# Which biaxial strain in the (010) plane gives the density we want for NiAu2Pd2Pt3 (Fmm2)

This search looks for the biaxial strain in the (010) plane at which the density of NiAu2Pd2Pt3 (Fmm2) hits 16.23 g/cm³ to within 0.02 g/cm³, using MACE-MPA-0 as implemented in MACE 0.3.16. Runs are possible only at 0, +0.75, +1.5 and +2.25 %.

Starting point: 0 %, which gives 16.51 g/cm³.
Our last value was too high, and since stretching a crystal usually lowers its density, we know where to look next. The run at +0.75 % gives 16.37 g/cm³.
Drawing a straight line through the last two points puts the target near +1.50 %. So we go to +1.5 %, which gives 16.24 g/cm³.
That meets the target of 16.23 g/cm³ within the tolerance, so no further runs are needed.